Calculations with PBEsol in VASP were made to find at which biaxial strain in the (0001) plane the density of TiWSiC (R3m) would come to 8.72 g/cm³, with a tolerance of 0.02 g/cm³. Calculations could be performed at -2.4, -1.2, 0, +1.2 and +2.4 %, and at these settings alone.

Starting at 0 %, the calculation gave 8.80 g/cm³. So far the result had been too high. It is known that stretching a crystal usually lowers its density. The search therefore moved to +2.4 %, and this gave 8.62 g/cm³. The last two runs, joined by a straight line, pointed to about +1.1 %. The next run was therefore made at +1.2 %, the nearest setting available, and gave 8.71 g/cm³. With this value inside the tolerance, the search was complete after three runs.